For NbMoN2 (P-3m1), we look for the pressure that brings the density to 8.966 g/cm³, allowing a tolerance of 0.020 g/cm³. Each run is a PET-OMAD-S calculation in UPET. Only the following settings can be computed: 0, 5, 10 and 15 GPa.

We start with 0 GPa and obtain 8.838 g/cm³. We know that pressure raises the density. With the current value too low, this points to 10 GPa as the next setting, and the run there gives 9.103 g/cm³. A linear estimate from the last two runs points to about 4.8 GPa. The nearest setting we can use is 5 GPa, and it gives 8.974 g/cm³. With this, the target of 8.966 g/cm³ is met within the tolerance, and we stop.